At which shear strain between [1-100] and [11-20] does the band gap of GaN (wurtzite) reach 2.379 eV, within 0.010 eV? We answer this with calculations using LAK in VASP 6.6.1. The runs are limited to 0, +2.25, +4.5 and +6.75 %.

The first run is at 0 %. It gives 2.484 eV. The first run used the setting at one end of the range, and its result was too high. Only settings on one side of it are left. The next run uses +2.25 %. It gives 2.450 eV.

Draw a straight line through the last two results. It meets the target near +6.9 %. The closest setting we can use is +6.75 %, which gives 2.293 eV. The last two runs give a linear estimate of about +4.3 %. The nearest available setting is +4.5 %. There we get 2.376 eV. This result matches 2.379 eV within the tolerance. So the search is complete.